To find which of 10 crystals that contain bromine reaches an effective hole mass of 0.55 mₑ within 0.05 mₑ, candidates are calculated in turn with PBE+D3(BJ) in CP2K. For each candidate, the band gap has been computed before. The following table lists these values.

```
candidate,structure,band gap (eV)
Cs2CdPbBr6,Fm-3m,1.7
K6IBrO2,P4/mmm,1.0
Al2BiBr,Cm,0.3
KNa2SbBr6,P4/m,0.6
BiSbBr6,C2,2.3
Na4MgTe2BrCl,I4mm,0.6
BiSBr,Pnma,1.8
Cs2Pb2BrCl5,I4/mmm,1.9
Rb3Na2Br5,I4/mmm,3.7
Cs3I2Br,C2/m,3.8
```

Among crystals that contain bromine, a larger band gap has mostly gone together with a larger effective hole mass in earlier results, and the search uses this as a guide.

The first calculation, for Rb3Na2Br5, yields an effective hole mass of 1.54 mₑ. The value is above the target. The next candidate therefore has a smaller band gap: Cs2CdPbBr6, at 1.7 eV, gives 0.56 mₑ. This crystal is therefore the one that was looked for, and the search ends here.